For SnSe (single layer), the biaxial strain in its plane giving a minimum direct gap of 1.530 eV within 0.010 eV is located with HSEsol calculations in VASP 6.6.1. Before the calculations, each structure was relaxed with PBE. Calculations are available only at 0, +0.75, +1.5 and +2.25 %.

A first run at +1.5 % gives 1.462 eV. This is too low, and one run does not show which way to go, so a second run is made at +2.25 %. It gives 1.524 eV. This lies within tolerance, so the search stops after two runs.